Goal: the pressure that brings the maximum zone-centre phonon frequency without LO shift of ZrSe2 (CdI2 type) to 253.57 cm⁻¹, within 0.50 cm⁻¹. Each run is a calculation with PBE+D3(BJ) in GPAW. For reference, the settings that can be run are 0, 0.5, 1 and 2 GPa. Values in between cannot be computed directly.

I start at 1 GPa, which gives 255.80 cm⁻¹. That is too high. With one run it is not yet clear which way to go, so a second run is made at 2 GPa. It gives 261.13 cm⁻¹.

Linearly, the last two runs point to about 0.58 GPa. The run at 0.5 GPa, as close as the settings allow, gives 253.36 cm⁻¹. The result is within the tolerance, so no further runs are needed. The search took three runs in total.

For reference, here are all of these runs in the order they were carried out.

| pressure (GPa) | max. phonon at Γ, no LO shift (cm⁻¹) |
|---|---|
| 1 | 255.80 |
| 2 | 261.13 |
| 0.5 | 253.36 |